**Finding the pressure at which GeSb2Se4 (I-4m2) reaches a target volume per atom**

Calculations at the LDA level in VASP were used to locate the pressure at which GeSb2Se4 (I-4m2) attains a volume per atom of 24.2 Å³, to within 0.1 Å³. Runs can be carried out only at 0, 2, 4 and 6 GPa, with no intermediate settings.

We began at 0 GPa, which yields 24.9 Å³.

So far the value is too high. It is known that pressure lowers the volume per atom, and the search therefore continues with 2 GPa, for which we obtain 24.2 Å³.

The value is within the tolerance, which ends the search.